### Lattice parameter c of LiNbO3 (R-3c) as a function of pressure

The workflow varies the pressure for LiNbO3 (R-3c). It stops when the calculated lattice parameter c is within 0.02 Å of 13.53 Å. All runs use PBEsol in VASP 6.6.1. Calculations are restricted to the settings 0, 4, 8, 12 and 16 GPa.

The first run is at 0 GPa. It gives 13.64 Å.

The value so far is too high. Since pressure usually shortens the lattice parameters, the next setting is taken from the side this points to. That setting is 4 GPa. It gives 13.53 Å. The run at 4 GPa gives 13.53 Å. This meets the target of 13.53 Å. The search took two runs.